Tuning the volume per atom of CaGa2 (P6_3/mmc) by pressure

For CaGa2 (P6_3/mmc), we look for the pressure that gives a volume per atom of 21.40 Å³ within 0.04 Å³. The volume per atom is calculated with PBE, using SIESTA. Runs can be done at 0, 0.5, 1 and 2 GPa, and at no other setting.

The first setting tried is 0 GPa, which gives 21.64 Å³.

The next run uses 0.5 GPa and gives 21.40 Å³. This choice follows from two facts: the value so far is too high, and pressure lowers the volume per atom. The result meets the target of 21.40 Å³ within the tolerance. The search stops here.